Target: a minimum direct gap of 0.82 eV for Cu2O (Pn-3m), within 0.02 eV. Setting varied: thickness of a film with (111) faces. Each run is calculated with PBE+D3 in VASP. Before these calculations, all structures had been relaxed with PBEsol. The workflow accepts 4.9, 7.3, 9.8 and 12.2 Å as settings and no others.

A first calculation at 9.8 Å gives 0.55 eV.

The result lies below the target. To find the direction, a second run at 4.9 Å is needed, and it gives 0.81 eV.

With 0.81 eV at 4.9 Å, the target of 0.82 eV is met after two runs.